The aim is to find the biaxial strain in its plane at which the ionisation energy of GeSe (single layer) reaches 5.36 eV, within 0.01 eV. This is determined by calculations with HSEsol in VASP. The atomic positions and cell parameters were fixed at the result of a preceding relaxation with LDA. The set of admissible settings is restricted to 0, +0.75, +1.5 and +2.25 %.

At 0 %, the starting point, the calculation returns 5.22 eV.

At the extreme setting used first, the computed value is too low. The remaining settings lie on a single side, and +1.5 % is taken next. It gives 5.36 eV.

The result matches the target within the tolerance, and the workflow stops after two runs.